### Looking through crystals that contain scandium for a wanted Young's modulus

Aim: among 10 crystals that contain scandium, find one with a Young's modulus of 92.9 GPa (tolerance 10.0 GPa). Each candidate is calculated in turn with PET-OMAD-S, using UPET 0.3.1. Previously calculated volume per atom per candidate:

| candidate | structure | volume per atom (Å³) |
|---|---|---|
| Sc2ZnGa | P4/mmm | 18.01 |
| Sc2AlGaSe6 | R3 | 22.25 |
| ScTa2NbRe2 | Cm | 17.64 |
| ScNbO4 | P2/c | 11.51 |
| Sc6As2S | C2/m | 19.72 |
| Sc5AlN6 | C2/m | 10.70 |
| ScAlN2 | P4/mmm | 9.91 |
| Sc5PN4 | C2/m | 12.49 |
| YScAl2N4 | P2/m | 10.51 |
| ScAlGaIn3N6 | Cm | 13.68 |

Guide for the search: among crystals that contain scandium, the volume per atom and the Young's modulus have mostly moved in opposite directions in earlier results, a larger volume per atom going with a lower Young's modulus. For Sc5PN4, taken first, the calculated Young's modulus is 265.0 GPa. That is above the target. Moved to a larger volume per atom with Sc6As2S, at 19.72 Å³. Result: 116.0 GPa. From a linear estimate the target should lie at a volume per atom of about 20.84 Å³. The nearest candidate still untried is Sc2AlGaSe6, at 22.25 Å³, which gives 72.5 GPa. No crystal found. From what has been calculated, and from the rule the search followed, a suitable crystal ought to have a volume per atom somewhere between 19.72 Å³ and 22.25 Å³. None of the candidates not yet tried sits in that interval. The nearest value obtained was that of Sc2AlGaSe6, 72.5 GPa.